### Selecting from indium-doped crystals by substitution energy

The workflow calculates the substitution energy of 10 indium-doped crystals, one at a time. It stops when a result lies within 0.1 eV of 0.5 eV. The calculations use r2SCAN in VASP. Earlier calculations provide the starting data. The table lists the change in volume per atom for each candidate.

| candidate | crystal structure | defect | change in volume (%) |
|---|---|---|---|
| NiSi3P4 | I-42m | In-doped, cell of 32 atoms | 2.409 |
| Nb3Ge | Pm-3n | In-doped, cell of 32 atoms | 1.239 |
| Ti3Au | Pm-3n | In-doped, cell of 32 atoms | 1.034 |
| Ge2SnTe3 | Cm | In-doped, cell of 24 atoms | -1.142 |
| NaCdSb | Pnma | In-doped, cell of 24 atoms | 0.742 |
| ZnHgS2 | P3m1 | In-doped, cell of 36 atoms | 2.515 |
| CoSi2 | fluorite | In-doped, cell of 48 atoms | 3.183 |
| CdSiTeC | R3m | In-doped, cell of 28 atoms | -0.159 |
| CuSbS2 | Pnma | In-doped, cell of 32 atoms | 1.881 |
| RuGe | P2_13 | In-doped, cell of 32 atoms | 1.882 |

Earlier results for indium-doped crystals show that those with a larger change in volume per atom mostly have a higher substitution energy. This guides the choice of candidates. The first calculation is for In-doped Ge2SnTe3. The substitution energy is -0.1 eV. This result is too low. The next candidate therefore has a larger change in volume per atom. It is In-doped CdSiTeC, with a change in volume per atom of -0.159 %. Its result is -0.7 eV. The result for In-doped CdSiTeC does not follow the rule of thumb. It lies further from the target. Other factors besides the change in volume per atom matter. Since the value is too low, the next crystal needs a larger change in volume per atom. In-doped Ti3Au has a change in volume per atom of 1.034 %. Its calculated value is 0.8 eV. Fitting a straight line to the last two results gives a change in volume per atom of about 0.795 %. Of the candidates left, In-doped NaCdSb is closest, with 0.742 %. It yields 0.5 eV. This crystal is the one that was looked for. The search ends here.